The task is to find which of 11 crystals that contain phosphorus has a longitudinal speed of sound of 6.6 km/s, within 0.1 km/s. The longitudinal speed of sound is calculated for one candidate at a time with PET-MAD-S 1.6 in UPET 0.3.1.

From previous calculations, the following values of the mean nearest-neighbour distance are known for the candidates.

```
candidate         mean nearest-neighbour distance (Å)
CaP2C (R-3m)                                    1.964
GaIn5BiP5 (Pmm2)                                2.548
Al3Ga4P7 (R3m)                                  2.362
Si2P2O (Cmc2_1)                                 1.881
InCuSn2P4 (I-4)                                 2.388
Ga4As3P (Amm2)                                  2.412
Al2PN (P3m1)                                    2.022
GaIn4As2P3 (R3m)                                2.530
In6AsP5 (C222)                                  2.564
Ba4P2ClF (C2/m)                                 3.170
Cd2Si2Sb3P (C2)                                 2.473
```

Among crystals that contain phosphorus, a larger mean nearest-neighbour distance has in earlier results mostly gone with a lower longitudinal speed of sound, and the selection is made accordingly.

1. For GaIn4As2P3, the first candidate, the calculation gave 4.5 km/s.
2. As the value is too low, the search moved to a smaller mean nearest-neighbour distance, choosing Al2PN (2.022 Å). The calculation gave 8.8 km/s.
3. The straight line through the two latest results met the target at a mean nearest-neighbour distance of about 2.282 Å, and Al3Ga4P7, at 2.362 Å, was the nearest candidate left. It gave 6.5 km/s.

The result matches the target of 6.6 km/s, so this is the crystal that was looked for. The search took three runs.